# Crystals of space group Cmmm: selection of a crystal with a given formation energy

A crystal with a formation energy of −0.158 eV/atom, within a tolerance of 0.010 eV/atom, is sought among 8 crystals of space group Cmmm. Calculations are performed one crystal at a time, with PET-OMat-S in UPET 0.3.1. The following values of mean nearest-neighbour distance were taken from earlier calculations on the candidates.

```
candidate,mean nearest-neighbour distance (Å)
MnCrS4,2.314
Al8CoCuRh2,2.499
MnMo,2.565
Ti2AlCo4Ag,2.512
ThFeB4,1.981
MnNi2Pt,2.601
Ta8N5,2.180
RuMo3Si8,2.500
```

Earlier results for crystals of space group Cmmm show that those with a larger mean nearest-neighbour distance mostly have a higher formation energy. This is used to guide the choice of candidates. A first calculation for RuMo3Si8 gave a formation energy of −0.194 eV/atom. As the last result is too low, Ti2AlCo4Ag, with a larger mean nearest-neighbour distance (2.512 Å), was calculated next and gave −0.302 eV/atom. The result for Ti2AlCo4Ag moved away from the target, contrary to the rule of thumb, so the mean nearest-neighbour distance is evidently not the only factor. The search continues. To bring the value up, the next pick had a larger mean nearest-neighbour distance. It was MnNi2Pt, whose mean nearest-neighbour distance was 2.601 Å, and the result was −0.163 eV/atom. The target of −0.158 eV/atom is thereby met within the tolerance, and this crystal is identified as the one sought.